The task is to find, among 11 crystals of space group R3m that contain sulfur, one with a band gap of 0.28 eV within 0.07 eV. The band gap is calculated with PBE in CP2K, candidate by candidate. Relaxation of the structures was done earlier, with PBEsol.

Each candidate's mean atomic mass is known beforehand:

\begin{tabular}{lr}
\hline
candidate & mean atomic mass (u) \\
\hline
Zn5Se2S3 & 58 \\
Cd5SeS4 & 77 \\
Zn2Cd6Se5S3 & 81 \\
Mg4Zn4Se3S5 & 47 \\
Mg4Cd4Se3S5 & 59 \\
Cs4SnTe3S & 118 \\
SrGeS3 & 51 \\
ZnHgSeS & 94 \\
Zn5SeS4 & 53 \\
Mg4Cd3Se3S4 & 57 \\
Hg5SeS4 & 121 \\
\hline
\end{tabular}

Among crystals of space group R3m that contain sulfur, a higher mean atomic mass has mostly gone with a smaller band gap in earlier results, and the choice follows this.

1. The first candidate is Mg4Zn4Se3S5, with a band gap of 1.80 eV.
2. Above target. The next candidate, ZnHgSeS, has a higher mean atomic mass of 94 u and gives 0.27 eV.

This is the crystal that was looked for, and the search ends.